Which of 12 single layers has an effective hole mass of 0.551 mₑ, within 0.100 mₑ? I calculated the effective hole mass for one candidate at a time, using LDA in CP2K. Earlier calculations already give the minimum direct gap of every candidate. They are listed below.

```
candidate  minimum direct gap (eV)
GaB3AsN3                       0.9
InS                            2.0
GeTe                           0.8
ZnSnSe2                        1.3
Ga3P2N                         1.1
Bi2Se3                         1.2
GaSbSe3                        1.2
Al4TeSeS2                      1.4
MoO3                           2.1
AlSe                           2.7
BiClO                          3.3
ZrNCl                          2.1
```

The choice of candidates rests on earlier results for single layers: those with a larger minimum direct gap mostly have a larger effective hole mass.

The search begins with InS, whose effective hole mass is 2.616 mₑ.

The result is above the target, so I took GeTe, with a smaller minimum direct gap of 0.8 eV. It gives 0.088 mₑ.

A straight line through the last two results puts the target at a minimum direct gap of about 1.0 eV. Of those left, GaB3AsN3 comes nearest (0.9 eV), and it gives 0.263 mₑ.

Too low. I moved to a larger minimum direct gap with Ga3P2N (1.1 eV), which gives 0.613 mₑ.

This is the crystal in question. The search is finished after four runs.